The question was which of 11 crystals that contain magnesium reaches an effective hole mass of 1.265 mₑ within 0.040 mₑ, and we answered it by calculating one candidate at a time with r2SCAN in VASP. For each candidate the band gap is already known from earlier calculations:

```
candidate             band gap (eV)
MgSnO2 (Pmmn)                  2.03
MgAl3InCdS8 (R3m)              2.30
MgCdHgTe3 (C222)               1.00
MgCdO2 (Pmmn)                  1.65
CaMg2N2 (P-3m1)                2.76
Mg3Zn3In4N8 (C2)               0.31
MgPbTeSe (R3m)                 0.85
Mg2CdHgSeS3 (Amm2)             1.56
MgZnCdTeSe2 (Cmc2_1)           1.64
CaMg3Te8 (R-3)                 1.58
Mg2Zn3Cd3O8 (Pm)               0.98
```

Among crystals that contain magnesium, a larger band gap has mostly gone with a larger effective hole mass in earlier results, and this guides which candidate to try. Starting with Mg2Zn3Cd3O8, we obtain 0.597 mₑ. As this falls short of the target, we moved to MgAl3InCdS8, a crystal with a larger band gap (2.30 eV), which gives 1.272 mₑ. That is close enough to the target, 1.265 mₑ, and the search ends with this crystal after two runs.